## Choosing the biaxial strain in the (001) plane for a wanted volume per atom of Sr2NiMoO6 (Fm-3m)

Which biaxial strain in the (001) plane brings the volume per atom of Sr2NiMoO6 (Fm-3m) to 12.08 Å³, within 0.03 Å³? PBEsol calculations in VASP give the answer. Runs are possible only at -2, -1, 0, +1 and +2 %.

The first run, at 0 %, gives 11.93 Å³. The current result is too low. This points to +1 %, because stretching a crystal usually gives it more volume, and the run at +1 % gives 12.07 Å³. That is close enough to the target of 12.08 Å³, and the search stops after two runs.